Searching crystals that contain selenium for one with the wanted maximum zone-centre phonon frequency without LO shift

To find a crystal with a maximum zone-centre phonon frequency without LO shift of 79.0 cm⁻¹ (within 7.0 cm⁻¹) among 10 crystals that contain selenium, I ran PBE calculations in GPAW 26.7.0, one candidate after another.

Here are the mean nearest-neighbour distances of the candidates, as known from previous calculations:

```
candidate   structure  mean nearest-neighbour distance (Å)
Bi2SeO2        I4/mmm                               2.5347
MgCdSeS          Pmm2                               2.5321
NaBiTeSe          R3m                               3.0507
Pb2TeSe        P4/mmm                               3.1977
HgSe2            Pa-3                               2.5556
Na2Li2TeSe        R3m                               2.8451
GeSnSe2          R-3m                               2.8940
GaAgTeSe       P4/mmm                               2.8498
CdPbTeSe         P3m1                               2.8017
Ge2PbSe3        P-3m1                               2.8856
```

Earlier results for crystals that contain selenium show that those with a larger mean nearest-neighbour distance mostly have a lower maximum zone-centre phonon frequency without LO shift, and I used that to guide the choice.

Na2Li2TeSe was calculated first and gave a maximum zone-centre phonon frequency without LO shift of 268.3 cm⁻¹.

Being above the target, this pointed towards a larger mean nearest-neighbour distance, so I took NaBiTeSe next, with a mean nearest-neighbour distance of 3.0507 Å, and got 147.1 cm⁻¹.

Going by a straight line through the last two results, the target should lie at a mean nearest-neighbour distance near 3.1662 Å. I chose Pb2TeSe (3.1977 Å), the closest of those not yet tried, and got 75.9 cm⁻¹.

So this is the crystal in question, and the search ended after three runs.